Finding the strain along [100] under uniaxial stress that gives LaYCu2Sb4 (P4mm) a wanted density of states near the Fermi level

We want the density of states near the Fermi level of LaYCu2Sb4 (P4mm) to be 0.235 states/eV per atom, within 0.004 states/eV per atom, and vary the strain along [100] under uniaxial stress to get there. The calculations use r2SCAN in VASP 6.6.1. The available settings are -2.4, -1.2, 0, +1.2 and +2.4 %. Runs at other values are not possible.

Run 1 is at 0 %. It gives 0.282 states/eV per atom. That is higher than wanted, but from one run the direction is unclear. A run at +2.4 % gives 0.325 states/eV per atom. From the last two results, a straight line meets the target at roughly −2.6 %. The run at −2.4 %, the closest available, gives 0.236 states/eV per atom. The result falls within the tolerance. No further runs are needed.

The following table sets out each of these runs in the order in which it was made.

| strain (%) | DOS within 0.2 eV of the Fermi level (states/eV per atom) |
|---|---|
| 0 | 0.282 |
| 2.4 | 0.325 |
| −2.4 | 0.236 |